## Locating a target Young's modulus among crystals of the Cu3Au type

Among 9 crystals of the Cu3Au type, one with a Young's modulus of 248.3 GPa to within 7.0 GPa is sought. Each candidate in turn is calculated with optB86b-vdW in VASP. For each candidate the volume per atom is already known from earlier work of this kind and appears in the table that follows.

| candidate | volume per atom (Å³) |
|---|---|
| Ni3Pt | 11.937 |
| ThSn3 | 26.425 |
| ScSi3 | 15.555 |
| ScGa3 | 17.015 |
| FeNi3 | 10.829 |
| FePt3 | 14.679 |
| ScIn3 | 22.661 |
| ScIr3 | 15.121 |
| ScAl3 | 17.111 |

Earlier results for crystals of the Cu3Au type show that those with a larger volume per atom mostly have a lower Young's modulus. This relation guides the choice among the candidates.

The calculation for the first candidate, ScGa3, yields 100.7 GPa. This is too low, so a crystal with a smaller volume per atom comes next: FeNi3, with a volume per atom of 10.829 Å³. It gives 259.6 GPa. A linear estimate from the last two results places the target near a volume per atom of 11.269 Å³. The closest remaining candidate is Ni3Pt, at 11.937 Å³, which yields 247.1 GPa. With this result the search is complete after three runs, and this crystal is the one sought.